Using PBE in GPAW, we look for the pressure at which the density of SrZrFe4 (F-43m) equals 7.890 g/cm³ to within 0.050 g/cm³. Keep in mind that calculations are available only at 0, 4, 8, 12 and 16 GPa, so the answer has to be one of these settings.

The first run, at 0 GPa, gives 6.906 g/cm³.

So far the result is too low. Recall that pressure raises the density. Following that, we try 4 GPa next and obtain 7.228 g/cm³.

The linear estimate through the last two runs is about 12.2 GPa. At 12 GPa, the nearest setting available, the result is 7.690 g/cm³.

A linear estimate from the last two points puts the target near 15.5 GPa. We take the closest setting, 16 GPa, and obtain 7.882 g/cm³.

This is within the tolerance, so the search stops here.